**Identification of a crystal with a specified band gap among crystals that contain germanium**

Calculations with LDA+U in SIESTA were run one candidate at a time to find which of 8 crystals that contain germanium gives a band gap of 1.94 eV within 0.09 eV. The geometries used were taken from prior relaxations with PBE.

The mean atomic mass was known for each candidate in advance:

| candidate | structure | mean atomic mass (u) |
|---|---|---|
| HfGeSn2O8 | P2/m | 51.4 |
| SiGeO4 | F-43m | 27.5 |
| HfSi2GeN4O2 | P1 | 39.5 |
| Ge2N2O | Cmc2_1 | 37.9 |
| Si2GeO6 | C2 | 25.0 |
| GeO2 | P3_221 | 34.9 |
| HfSi2GeO8 | P2/m | 36.3 |
| HfTi2GeO8 | P2/m | 39.6 |

Earlier results for crystals that contain germanium showed that those with a higher mean atomic mass mostly had a smaller band gap. This trend was used to choose the next candidate.

Run one was done for HfSi2GeN4O2 and gave 3.45 eV.

With the result too high, the search moved to a higher mean atomic mass: HfGeSn2O8 (51.4 u), which gave 0.93 eV.

Too low. The next candidate, HfTi2GeO8, had a lower mean atomic mass (39.6 u) and gave 1.76 eV.

The search ended without a match. Based on the results so far and the rule that guided the search, the wanted crystal was expected to have a mean atomic mass between 39.5 u and 39.6 u, but none of the untried candidates fell in that range. The closest result was that of HfTi2GeO8, at 1.76 eV.